# Density of TlAg3Se2 (C2/m) as a function of biaxial strain in the (001) plane

At which biaxial strain in the (001) plane does TlAg3Se2 (C2/m) attain a density of 7.987 g/cm³, to within 0.005 g/cm³? This was determined from r2SCAN calculations performed with VASP. Calculations are available only at the following settings: -2.4, -1.6, -0.8 and 0 %.

The first run, at 0 %, gives 7.931 g/cm³. Because stretching a crystal usually lowers its density, a value that is too low indicates on which side the target lies. The next run was therefore made at -0.8 % and yielded 7.960 g/cm³. A linear estimate from the last two results places the target near -1.54 %. At the closest available setting, -1.6 %, we obtain 7.990 g/cm³. The tolerance is thus satisfied, and the search terminates after three runs.